We want the minimum direct gap of Rb2PtS2 (Immm) to equal 2.69 eV, within 0.02 eV. The setting we vary is the biaxial strain in the (001) plane. Each run is an HSE06@PBE calculation in GPAW 26.7.0. The structures used here were not relaxed with the same method. They were relaxed beforehand with PBE. Keep in mind that only a few settings are available. They are -3, -1.5, 0, +1.5 and +3 %.

First we try +1.5 %. We obtain 2.79 eV. We are too high. A single run cannot show the right direction. The second run, at 0 %, gives 2.90 eV. The last two runs define a straight line. That line hits the target near +2.9 %. We run at +3 %, the nearest setting, and obtain 2.69 eV. This value lies within the tolerance. The search ends after three runs.